### Determination of the biaxial strain in the (11-20) plane at which SiGe5 (P3m1) attains a prescribed maximum zone-centre phonon frequency without LO shift

It is asked at which biaxial strain in the (11-20) plane the maximum zone-centre phonon frequency without LO shift of SiGe5 (P3m1) reaches 331.6 cm⁻¹, within 1.0 cm⁻¹. The question is answered by calculations with MACE-MPA-0 in MACE. The settings open to calculation are restricted to 0, +0.75, +1.5 and +2.25 %.

The starting point is 0 %, for which 345.8 cm⁻¹ is found. The first run was made at the outermost setting available, and the value it gave lies above the target. Only settings on one side therefore remain, and the next run is made at +0.75 %, which gives 338.3 cm⁻¹.

A straight line through the last two runs reaches the target at about +1.42 %. The nearest available setting is +1.5 %, which gives 331.6 cm⁻¹. The target is thus met at +1.5 %, with 331.6 cm⁻¹, after three runs.